At which strain along [110] under uniaxial stress does the density of GaPb2SbO6 (P4/mmm) come to 8.885 g/cm³, within 0.007 g/cm³? This is answered with calculations using SevenNet-l3i5 in SevenNet. The choice is limited to 0, +0.75, +1.5 and +2.25 %, because runs were possible only at these settings.

The first run, at 0 %, gives 8.963 g/cm³. Up to this point the value was too high. It is known that stretching a crystal usually lowers its density, so the search moved to +1.5 % and obtained 8.899 g/cm³. The last step went the right way but not far enough, so the next run is at +2.25 %, further on. It gives 8.866 g/cm³. Settings +1.5 % and +2.25 % are neighbours, and their results bracket 8.885 g/cm³. Since neither result falls within the tolerance, no setting was found. The closest result, 8.899 g/cm³, belongs to +1.5 %. A linear estimate places the target at about +1.82 %.